# A search through crystals of four elements for a wanted band gap

In this section I try to find which of 8 crystals of four elements has a band gap of 0.9 eV to within 0.1 eV, calculating the band gap of one candidate after another with LDA in CP2K 2026.2.

For each of the candidates, the formation energy had already been calculated previously, and the values are listed below.

```
candidate           formation energy (eV/atom)
ScAl2InSe6 (Cm)                        -0.9384
Ga6AsP2N3 (P3m1)                       -0.3062
Si2SnCO8 (P-4m2)                       -1.9075
Sc2AlInN4 (P2/m)                       -1.5031
Cs2ScTlCl6 (Fm-3m)                     -2.1271
Al2Ga5As5P2 (R3m)                      -0.3986
MgScGaO4 (Imma)                        -2.9481
In4SbAs2P (Pmm2)                       -0.1698
```

The choice of candidates was guided by earlier results for crystals of four elements, which show that those with a higher formation energy mostly have a smaller band gap.

I started with Si2SnCO8, and its band gap comes out as 3.5 eV.

This is too high, so the next candidate should have a higher formation energy: In4SbAs2P, with a formation energy of -0.1698 eV/atom, which gives 0.0 eV.

According to a straight line through the last two results, a formation energy of about -0.6166 eV/atom should meet the target. The closest of the remaining crystals is Al2Ga5As5P2, with -0.3986 eV/atom, which gives 0.9 eV.

This is close enough to the target of 0.9 eV, so this crystal is the one that was sought, found after three runs.